Using VASP 6.6.1 with PBEsol, runs for C (diamond) at different values of biaxial strain in the (001) plane are made until the minimum direct gap comes within 0.010 eV of 5.353 eV. We can run at -3, -2, -1 and 0 %, with nothing in between.

The search starts at 0 %, which gives 5.562 eV. With the starting run at the edge of the range and its value too high, all remaining candidates lie on one side. Result for -1 %: 5.494 eV. A straight line through the last two runs reaches the target near -3.1 %. The nearest available setting is -3 %, which gives 5.351 eV. Close enough to 5.353 eV. Done after three runs.